We search 13 crystals of space group Cm that contain selenium for a mean nearest-neighbour distance of 2.9649 Å, allowing 0.0200 Å. One candidate at a time is calculated with PBEsol in CP2K. The mean atomic mass of each candidate is already known and is listed below.

```
candidate      mean atomic mass (u)
Ge3Sn2Te3Se2                    100
Zn2PbTe2Se                      112
Li2GeSe3                         54
Cd2Cu2SeS3                       66
Cu2GeSe3                         73
Pt2Sn2SeS7                       78
Ge3Sn2TeSe2S2                    80
Ge3Sn2Te2Se2S                    90
Au2GeSe3                        117
Cd2PbTe2Se                      128
InBi3Te5Se                      146
Hg2SeS                          128
Bi3AsTe5Se                      142
```

Guide for the search: in earlier results for crystals of space group Cm that contain selenium, a higher mean atomic mass mostly came with a larger mean nearest-neighbour distance.

We start with Ge3Sn2Te2Se2S and obtain 2.7391 Å. The result is too low. With a higher mean atomic mass of 117 u, Au2GeSe3 is next and gives 2.5006 Å. The step to Au2GeSe3 went the wrong way, contrary to the rule of thumb. The mean atomic mass is only part of the picture. To bring the value up, InBi3Te5Se is taken next, with a higher mean atomic mass of 146 u. It gives 2.9975 Å. Linear estimate for the mean atomic mass: about 144 u. The nearest remaining candidate, Bi3AsTe5Se at 142 u, gives 2.9610 Å. This crystal is the one sought, and the search ends.